At which pressure would the band gap of ZrTi3O8 (C2/m) come to 3.230 eV, within 0.010 eV? We answered this with r2SCANh runs in VASP. Before these calculations, the crystal structures were relaxed with LDA. Only the settings 0, 3, 6 and 12 GPa were accessible to the calculations.

Starting at 12 GPa, we obtained 3.412 eV. With the first run at one end of the range and its value too high, the remaining settings all lay on one side. We ran 3 GPa next and obtained 3.236 eV. It was within the tolerance, so the search stopped there.